Find, with PBEsol in GPAW, the biaxial strain in the (0001) plane that gives Bi (R-3m) a mean nearest-neighbour distance of 3.072 Å within 0.002 Å. The calculations can be run at -0.75, 0, +0.75 and +1.5 % and at no other setting.

At 0 %: 3.077 Å.

Value too high. Since stretching a crystal usually moves its atoms apart, next: -0.75 %, giving 3.069 Å.

The target 3.072 Å lies between the results for -0.75 % and 0 %, but neither is within the tolerance. Closest is -0.75 %, with 3.069 Å. A straight line between the two reaches the target at about -0.47 %.